# Matching a wanted minimum direct gap among crystals of space group P4mm that contain nitrogen

Which of 12 crystals of space group P4mm that contain nitrogen has a minimum direct gap of 0.667 eV, within 0.040 eV? We calculate the minimum direct gap of one candidate at a time with PBEsol in VASP.

Earlier work has calculated the mean nearest-neighbour distance for all candidates. The table lists them.

| candidate | mean nearest-neighbour distance (Å) |
|---|---|
| ScGa2InN4 | 2.0650 |
| SrMg2N2 | 2.1507 |
| ScAl2InN4 | 2.0146 |
| Sr2NbGaN4 | 2.0810 |
| Y2ScInN4 | 2.2766 |
| YScIn2N4 | 2.2602 |
| Y2ScGaN4 | 2.1602 |
| Ba2TaGaN4 | 2.1430 |
| Sr2TaGaN4 | 2.0821 |
| SrTaNO2 | 2.0957 |
| YSc2InN4 | 2.2275 |
| Ca2TaGaN4 | 2.0244 |

Among crystals of space group P4mm that contain nitrogen, a larger mean nearest-neighbour distance mostly goes with a smaller minimum direct gap, according to earlier results. The search uses this to pick its next candidate.

1. The search starts with ScGa2InN4. Its minimum direct gap is 0.948 eV.
2. That is too high, so we pick a crystal with a larger mean nearest-neighbour distance: Ba2TaGaN4, with 2.1430 Å. It gives 0.657 eV.

That matches the target of 0.667 eV, and the search ends after two runs.